The question is simple: for which biaxial strain in the (001) plane does the volume per atom of Sr2HfRuO6 (P4/mbm) come to 12.077 Å³, within a margin of 0.040 Å³? Calculations with LDA in VASP supply the answer. The calculations can only be run at a fixed set of settings, however: -2, -1, 0, +1 and +2 %.

We begin at +2 %, which yields 12.593 Å³.

At this point the value is too high. It is well established that stretching a crystal usually gives it more volume, so +1 % is the sensible next step. It gives 12.410 Å³.

The linear estimate from the two latest runs is about -0.8 %. Running at -1 %, the nearest possible setting, gives 12.050 Å³.

That settles it: -1 % gives 12.050 Å³, close enough to 12.077 Å³, after three runs.

Below, the runs are listed one by one, in the same order as they were performed.

| strain (%) | volume per atom (Å³) |
|---|---|
| 2 | 12.593 |
| 1 | 12.410 |
| -1 | 12.050 |